KLaCr2O6 (P4/mmm): dependence of the lattice parameter c on pressure

Target: a lattice parameter c of 7.4851 Å (tolerance 0.0040 Å) for KLaCr2O6 (P4/mmm), adjusted through the pressure. Method: r2SCAN, the unnamed code. Calculations are available only at 0, 2, 4 and 8 GPa.

The initial calculation at 4 GPa yields 7.4468 Å. The value obtained so far is too low, and pressure usually shortens the lattice parameters. The search therefore moved to 2 GPa, where the result is 7.4653 Å. A straight line through the last two runs reaches the target at about -0.1 GPa. The nearest available setting is 0 GPa, which gives 7.4841 Å. This value lies within the tolerance of the target, and the search stops here.